The goal is a mean nearest-neighbour distance of 2.73 Å, within 0.01 Å, found among 9 crystals that contain tellurium. The mean nearest-neighbour distance of each candidate is calculated in turn with rev-vdW-DF2 in VASP 6.6.1.

The mean atomic mass of each candidate is known in advance and listed here.

```
candidate           mean atomic mass (u)
ReSnTe2S2 (P3m1)                  104.04
Te3CO (Cm)                         82.16
W3MoTe6Se2 (Pm)                   130.92
ZrWSnTe6 (P3m1)                   128.82
Mo4Te2Se3S3 (P3m1)                 81.01
PtMoTe4 (P-3m1)                   133.57
GaSb3Te2Se3S (Cm)                  95.92
Bi3SbTeSe3S2 (Cm)                 117.73
Mo2Te2SeS (P-6m2)                  93.02
```

The choice is guided by earlier results for crystals that contain tellurium. There, crystals with a higher mean atomic mass mostly had a larger mean nearest-neighbour distance.

For Mo2Te2SeS, the first candidate, the calculation gives 2.60 Å. Since the result is too low, we turn to GaSb3Te2Se3S, which has a higher mean atomic mass (95.92 u). It gives 2.72 Å. With 2.72 Å, GaSb3Te2Se3S is close enough to 2.73 Å. The search took two runs.